For CdZnS2 (P-4m2), we seek the biaxial strain in the (110) plane that yields a strain normal to the plane of 1.21 % to within 0.20 %, by means of PBEsol calculations in VASP. No settings other than -1.6, -0.8, +0.8 and +1.6 % were included in the calculations.

The search begins at -1.6 %, where the value is 2.15 %. The result to date is too high. It is established that a crystal that is stretched in a plane usually gets thinner across it, so the search continues with +0.8 %, for which a value of -1.11 % is obtained. A linear estimate from the two latest runs gives approximately -0.91 %. Running at the nearest available setting, -0.8 %, yields 1.08 %. This value meets the target within the tolerance, and no further calculations are required.

The table below collects every run reported here, in the sequence in which it was performed.

| strain (%) | normal strain (%) |
|---|---|
| -1.6 | 2.15 |
| 0.8 | -1.11 |
| -0.8 | 1.08 |